For Cd3Hg2Te5 (R3m), which biaxial strain in the (100) plane gives a mean nearest-neighbour distance of 2.8473 Å, within 0.0020 Å? Each run is a MACE-MPA-0 calculation in MACE. Runs can be made only at -2, -1, 0, +1 and +2 %. Settings in between cannot be run.

The search begins at −1 %, with a result of 2.8621 Å.

Because stretching a crystal usually moves its atoms apart and the current value is too high, the next setting to try is −2 %. This yields 2.8482 Å.

The tolerance is met. The search stops here.